Which of the 10 point defects in crystals that contain tungsten has a change in volume per atom of 3.117 %? A result within 0.100 % is accepted, and the change in volume per atom is obtained for each candidate separately from PBE+D3(BJ) calculations in GPAW 26.7.0.

The distance to the site's neighbours of each candidate is known from earlier calculations and is listed in the table below.

```
candidate   crystal structure                                                              defect  mean distance to neighbours (Å)
NbWSe4                  P-3m1                                          Mo-doped, cell of 36 atoms                           2.5444
WMoSeS3                  P3m1                                          Ta-doped, cell of 36 atoms                           2.4949
WSnSeS3                  P3m1  As-doped, −1% biaxial strain in the (0001) plane, cell of 24 atoms                           2.5818
WMoSe4                  P-3m1                                                            12.5% Bi                           2.9524
W2Mo2SeS7                P3m1                                          Sb-doped, cell of 48 atoms                           2.7616
NbWTe2Se2                P3m1                                          Cl-doped, cell of 36 atoms                           2.4899
TaWSe2S2                 P3m1                                                               25% P                           2.4472
WSeS                    P-6m2                                          Sb-doped, cell of 24 atoms                           2.7273
WMoTe2S2                P-6m2                                          Al-doped, cell of 24 atoms                           2.4403
W2Mo2Se3S5               P3m1                                                             16.7% I                           2.8316
```

Among point defects in crystals that contain tungsten, a larger distance to the site's neighbours has mostly been found to go with a larger change in volume per atom. The choice of candidates is guided accordingly.

A first calculation is made for Mo-doped NbWSe4, giving -0.028 %.

The value lies below the target. A candidate with a larger distance to the site's neighbours is therefore needed, and WMoSe4 with 12.5% Bi, with 2.9524 Å, is calculated, giving 3.061 %.

Since the target of 3.117 % is met within the tolerance, this crystal is taken as the answer.